Calculations at the PET-OMat-S+D3(BJ) level in UPET 0.3.1 are used here to find at which share of B replaced by Al the in-plane Young's modulus of BP (single layer) equals 130.12 N/m, within 4.00 N/m. For now, the runs are limited to the settings 0, 25, 50, 75 and 100 %.

The first run, at 75 %, gives 66.62 N/m. The result lies below the target. To find out which way to move, a second run is made at 50 %, giving 80.30 N/m. The last change moved toward the target without reaching it, and 25 %, further on, gives 93.72 N/m. Not far enough yet. Continuing in the same direction to 0 % gives 129.47 N/m. That is close enough to 130.12 N/m, and the search stops after four runs.